Here 14 crystals that contain aluminium are searched for a shear modulus of 42 GPa, within 2 GPa, with one candidate at a time calculated by SevenNet-0 in SevenNet 0.13.0. Values of the formation energy for all candidates are available from earlier calculations and appear below.

```
candidate    structure  formation energy (eV/atom)
MnAlSi          P4/nmm                     -0.3759
LiAlSiGeO6          C2                     -2.4654
Al3CoIr2          C2/m                     -0.8488
Al3Sb2As          P3m1                     -0.2677
LaAl2BiO6       P4/mmm                     -2.6912
Al2Ga4As3P3      P-4m2                     -0.4558
ZnAl4CdO8           Cm                     -2.3996
Sc2Al2GeC2         R3m                     -0.1231
Al3CoNi3Pt          Pm                     -0.6263
ScAlIn2O6        P-6m2                     -2.4125
Al3Co2CuRu2       P2/m                     -0.3909
TaNbAl6           C2/m                     -0.3695
Al4As3P           P3m1                     -0.5247
Ti2AlGaO6           R3                     -2.5956
```

For crystals that contain aluminium, earlier results indicate that the shear modulus is mostly lower where the formation energy is higher. The search uses this as a guide.

1. To begin with, TaNbAl6 is calculated and yields 27 GPa.
2. Since the result is too low, the next candidate has a lower formation energy. This is Al3CoIr2, at -0.8488 eV/atom, and it gives 30 GPa.
3. With the result below the target, ZnAl4CdO8 is chosen for its lower formation energy of -2.3996 eV/atom. It gives 42 GPa.

Since this is within the tolerance of the target value, this crystal is the one that was looked for, found after three runs.